At what pressure does Lu2Ge2O5 (P-3m1) attain a volume per atom of 15.27 Å³, to within 0.10 Å³? Calculations with PBE in VASP are used to answer this. Calculations are available only at the following settings: 0, 2, 4 and 8 GPa.

A first calculation is made at 2 GPa and returns 14.12 Å³. The result up to this point is too low. Given that pressure lowers the volume per atom, the setting 0 GPa is examined next. It gives 15.21 Å³. The result lies within the tolerance, so the search is concluded.